The aim is to identify, among 11 aluminium vacancies, a crystal whose defect formation energy is 3.24 eV within 0.40 eV. Calculations with PET-OMat-S+D3(BJ) in UPET are performed on one candidate at a time. The outward shifts of the neighbours of the candidates are known from previous calculations and are given below.

\begin{tabular}{lrrr}
\hline
candidate & crystal structure & defect & mean outward shift of neighbours (Å) \\
\hline
Al2GaP3 & Cm & Al vacancy (site 4 of 4), cell of 23 atoms & 0.2 \\
Al2AsP & P-4m2 & Al vacancy, cell of 31 atoms & -0.2 \\
Al4AsP3 & Cm & Al vacancy (site 2 of 4), cell of 31 atoms & -0.1 \\
AlIn3O6 & R3 & Al vacancy, cell of 39 atoms & 0.2 \\
Al2GaInN4 & P222\_1 & Al vacancy (site 2 of 2), cell of 31 atoms & 0.2 \\
Al3Ga2InN6 & Cm & Al vacancy (site 2 of 3), cell of 35 atoms & 0.2 \\
Al3In2SbAs4 & R3m & Al vacancy (site 1 of 3), cell of 29 atoms & -0.3 \\
Al2GaInO6 & R3 & Al vacancy (site 2 of 2), cell of 39 atoms & 0.3 \\
AlB2P3 & P3m1 & Al vacancy, cell of 23 atoms & -0.3 \\
AlSb & Cmc2\_1 & Al vacancy, −1\% biaxial strain in the (10-10) plane, cell of 31 atoms & -0.4 \\
AlGa5As6 & P3m1 & Al vacancy, cell of 47 atoms & -0.2 \\
\hline
\end{tabular}

Prior results for aluminium vacancies suggest that the defect formation energy is mostly higher where the outward shift of the neighbours is larger, and the search makes use of this relation. Starting with the Al vacancy in Al4AsP3, the calculated defect formation energy amounts to 5.35 eV. This result is too high, so a crystal with a smaller outward shift of the neighbours is taken next: the Al vacancy in Al2AsP, whose outward shift of the neighbours is -0.2 Å. It gives 4.64 eV. The last two results, taken along a straight line, suggest an outward shift of the neighbours near -0.4 Å. Among those not yet calculated, the Al vacancy in AlSb comes closest at -0.4 Å. Its result is 2.34 eV. As the result is too low, the Al vacancy in Al3In2SbAs4 is chosen next, its outward shift of the neighbours of -0.3 Å being larger. It produces 3.46 eV. This crystal is therefore the one sought, and the search concludes.